At which share of S replaced by Se does the density of SiS2 (I-42d) reach 3.0 g/cm³, within 0.1 g/cm³? Calculations with PBE in GPAW 26.7.0 answer this. At settings other than 0, 25, 50, 75 and 100 %, no runs can be done.

Starting at 0 % yields 2.2 g/cm³.

With the first run at a limit of the range and its value too low, the remaining choices all lie on one side. The run at 50 % yields 3.0 g/cm³.

This falls within the tolerance, so the search for 3.0 g/cm³ ends with two runs.